The question is which of 13 crystals that contain germanium has a volume per atom of 22.65 Å³, within 0.50 Å³. The volume per atom is calculated for one candidate at a time with PBEsol in VASP.

The table below gives the known mean atomic mass of every candidate.

| candidate | structure | mean atomic mass (u) |
|---|---|---|
| NiPd2RuGe4 | Pm | 83 |
| Nb2Mo2Si5Ge3 | Amm2 | 61 |
| Ge7C | Pmn2_1 | 65 |
| ZrPtGe3S7 | I4mm | 61 |
| Si5GeN8 | Pm | 23 |
| Cd3Ge3B2C2 | P-6m2 | 60 |
| MgGa2GeN4 | Pmm2 | 37 |
| Fe2GeC4 | spinel | 33 |
| NaSrLiGeS4 | I-4 | 40 |
| Mg2SiGeN4 | P2_1 | 26 |
| GeSn2 | I-4m2 | 103 |
| Si2GeSn | P-4m2 | 62 |
| Si2Ge3Pb2C | Fmm2 | 88 |

The candidates were chosen with the help of a trend seen in earlier results for crystals that contain germanium: where the mean atomic mass is higher, the volume per atom is mostly larger as well.

A first calculation for Mg2SiGeN4 yields 11.19 Å³.

With the result below the target, Ge7C is calculated next, as its mean atomic mass of 65 u is higher. This yields 19.73 Å³.

The linear estimate from the last two results is a mean atomic mass of about 78 u. The remaining candidate nearest to that is NiPd2RuGe4, at 83 u, and it gave 14.79 Å³.

With NiPd2RuGe4, the result moved away from the target instead of toward it. The mean atomic mass is evidently not all that counts, and further candidates are tried. Since the value is too low, a higher mean atomic mass is looked for. GeSn2 (103 u) is chosen and gives 30.84 Å³.

Following a straight line through the last two results, a mean atomic mass of about 93 u should fit. Si2Ge3Pb2C, with 88 u, is the nearest remaining and gives 22.39 Å³.

With 22.39 Å³, Si2Ge3Pb2C lies within the tolerance, and the search ends after five runs.